Our aim was to tune the biaxial strain in its plane until the minimum direct gap of MgZnSn6O8 (single layer) came within 0.01 eV of 2.67 eV. All runs were done in VASP with PBEsol. The calculations could be done at 0, +1, +2 and +4 % only.

At 0 %, the result is 2.74 eV. The value from the first run, at the extreme setting, was too high. With only one direction left to go, we moved on to +1 %. This run gave 2.68 eV. That is within the tolerance, so the search stops here.